### Volume per atom of Ga6SbAs3P2 (Cm) as a function of share of Ga replaced by Al

This experiment determines, with GFN1-xTB in tblite, the share of Ga replaced by Al at which Ga6SbAs3P2 (Cm) has a volume per atom within 0.1 Å³ of 22.0 Å³. No setting other than 0, 33.3, 50, 83.3 and 100 % can be used in the runs.

At 0 % the first result is 24.2 Å³.

The first run used an end setting of the range and its result was too high, so only settings on one side remain. The next is 33.3 %, which gives 23.4 Å³.

The change was in the right sense but too small. A run further along, at 50 %, yields 23.1 Å³.

The step went in the right direction but not far enough, so the next run is at 100 %, further on. It gives 22.0 Å³.

With this result inside the tolerance, the search is concluded.